Progress on adjusting biaxial strain in the (100) plane to bring the mean nearest-neighbour distance of Zn2CdTe3 (C222_1) to a target value

For Zn2CdTe3 (C222_1), the task is to tune the biaxial strain in the (100) plane until the mean nearest-neighbour distance is 2.695 Å, within 0.001 Å. Each setting is calculated with r2SCAN in VASP. The calculations can be done at 0, +0.75, +1.5 and +2.25 % and at no other settings.

The search begins at 0 %, with a result of 2.681 Å. Our current value was too low. Physics helps here: stretching a crystal usually moves its atoms apart. That fixes the side of the next setting, +0.75 %, and the run there gave 2.687 Å. Taking a straight line through the last two runs, we expect the target near +1.75 %. The run at +1.5 %, the nearest setting available, gives 2.693 Å. The last step went the right way but not far enough, so the next run is at +2.25 %, further on. It gives 2.699 Å. The search ends without a match. The target, 2.695 Å, falls between the results for the neighbouring settings +1.5 % and +2.25 %, and both lie outside the tolerance. We report +1.5 %, with 2.693 Å, as the closest. A linear interpolation suggests the target would be reached at about +1.75 %.